To find the biaxial strain in the (0001) plane that gives Si4SnC5 (P3m1) a minimum direct gap of 2.383 eV (within 0.005 eV), I ran Quantum ESPRESSO 7.5 with PBEsol at several settings. We can only run it at -0.75, 0, +0.75 and +1.5 %.

I began with a run at 0 %. It came out at 2.335 eV. The value was too low. With one point I didn't know the direction, so I tried +0.75 %. That gave 2.366 eV.

Drawing a straight line through the last two points gives about +1.16 %. The closest I could run was +1.5 %, which gave 2.386 eV. This lies within the tolerance of the target. The search took three runs.